The aim was to find the pressure at which the density of GeBiSbS4 (I-4m2) reached 5.76 g/cm³, within 0.03 g/cm³. This was done with PBEsol calculations in VASP. Only the settings 0, 2, 4, 6 and 8 GPa were available for the runs.

The search began at 0 GPa, which gave 5.46 g/cm³. Because pressure raises the density, and the value obtained so far was too low, the appropriate next setting was 4 GPa. It gave 5.77 g/cm³. The search was therefore finished, having reached 5.76 g/cm³ within the tolerance.